### Locating a crystal with a specified median optical transition energy among crystals of four elements

Which of the 9 crystals of four elements has a median optical transition energy of 2.6 eV, to within 0.2 eV? The median optical transition energy is calculated for one candidate at a time with mTASK in VASP. These calculations start from structures that had already been relaxed with r2SCAN.

The band gap of each candidate is known from earlier calculations and is listed below.

| candidate | band gap (eV) |
|---|---|
| CaMg2AsN (P4/mmm) | 1.44 |
| Sc2In2P3F3 (C2) | 1.40 |
| CaMg2PN (P4/mmm) | 1.72 |
| SrCaSn2O6 (P4/mmm) | 3.09 |
| CaMg2SbN (P4/mmm) | 1.25 |
| SrCaZr2O6 (P4/mmm) | 4.90 |
| Sc2In2Sb3F3 (C2) | 0.21 |
| CaMg2BiN (P4/mmm) | 0.87 |
| Ga2TeSeS (Cc) | 3.07 |

The search draws on a trend seen in earlier results for crystals of four elements, where a larger band gap mostly comes with a higher median optical transition energy.

The calculation for SrCaZr2O6, the first candidate, yields a median optical transition energy of 10.3 eV.

As the value exceeds the target, a crystal with a smaller band gap is chosen next. This is CaMg2BiN, at 0.87 eV, and the result is 4.7 eV.

Too high. The next choice is Sc2In2Sb3F3, whose band gap of 0.21 eV is smaller, and it yields 2.6 eV.

This is the crystal the search was looking for, so it ends here.